The aim was to find the pressure that brings the band gap of LiBiO3 (R-3c) to 0.782 eV, within 0.010 eV. I calculated it with PBE in CP2K. The crystal structures come from an earlier relaxation with PBEsol. Calculations are possible at 0, 2, 4 and 8 GPa only, and at no other setting.

My first run was at 0 GPa, and the result is 0.676 eV. The first run was at an extreme setting and gave a value that was too low. Only settings on one side of it remain, so I continued with 2 GPa, which gives 0.730 eV. The linear estimate from the last two runs is about 3.9 GPa. I used 4 GPa, the nearest setting available, and it gives 0.783 eV. With this result the search is finished, after three runs in total.